We determine the biaxial strain in the (001) plane at which the volume per atom of SnPbTe2 (Pmma) reaches 35.492 Å³, within 0.030 Å³, using optB88-vdW calculations in SIESTA. Calculations are available only at -1, -0.5, 0, +0.5 and +1 %.

The calculation at +1 %, the starting point, gives 35.627 Å³.

It is known that stretching a crystal usually gives it more volume. As the result was too high, the search moved to 0 % and obtained 35.326 Å³.

A straight line through the last two runs reaches the target at about +0.55 %. The nearest available setting, +0.5 %, gives 35.473 Å³.

This value falls within the tolerance, and no further runs are needed.